Finding the biaxial strain in the (0001) plane that gives InN (wurtzite) a chosen density

The goal here is to find the biaxial strain in the (0001) plane at which InN (wurtzite) has a density of 6.76 g/cm³, within 0.01 g/cm³. We answer this with PBE, using CP2K. Calculations are available at -2.4, -1.6, -0.8 and 0 % and at no other settings.

As a starting point, we take 0 %. The result is 6.55 g/cm³. To correct a value that is too low, we use the fact that stretching a crystal usually lowers its density. This leads to -0.8 %, and the run gives 6.62 g/cm³.

From the last two runs, a linear estimate gives about -2.40 %. The run at -2.4 %, the nearest setting available, yields 6.76 g/cm³. That is close enough to 6.76 g/cm³, and no further runs are needed.